I searched for the biaxial strain in the (0001) plane at which the calculated minimum direct gap of GaInO3 (R-3) equals 2.75 eV within 0.03 eV. All runs used HSE06@PBE in GPAW. Before these calculations, I relaxed the crystal structures with PBE. I could run the calculations only at the following settings: 0, +1.2, +2.4 and +3.6 %.

A first run at 0 % resulted in 3.15 eV. At the extreme setting used first, the result came out too high. This left settings on one side only, and the following run, at +2.4 %, gave 2.76 eV. The result meets the target of 2.75 eV within the tolerance, which ended the search after two runs.